We search 8 crystals of three elements for a volume per atom of 37.3 Å³, within 0.6 Å³, using PBEsol calculations in GPAW 26.7.0, one candidate after another. Below, the known mean atomic mass of each candidate is listed:

```
candidate  structure  mean atomic mass (u)
ScCoSn          Fmmm                 74.20
SrWS4         I4_1/a                 66.62
NbCuO3          Cmcm                 40.89
Li2CoSe2       P-4m2                 46.15
Ga5SbAs4        Imm2                 77.01
BaCa2Sb2       P-3m1                 92.20
TiNbO4        Pmn2_1                 34.13
LiY2Ru       Heusler                 71.46
```

The choice is guided by earlier results for crystals of three elements, where a larger volume per atom is mostly found together with a higher mean atomic mass. First, LiY2Ru is calculated, giving 20.2 Å³. The result is too low, so the search moves to a higher mean atomic mass. For BaCa2Sb2, with 92.20 u, the value is 37.7 Å³. The search among the candidates therefore ends with this crystal, whose result lies within the tolerance.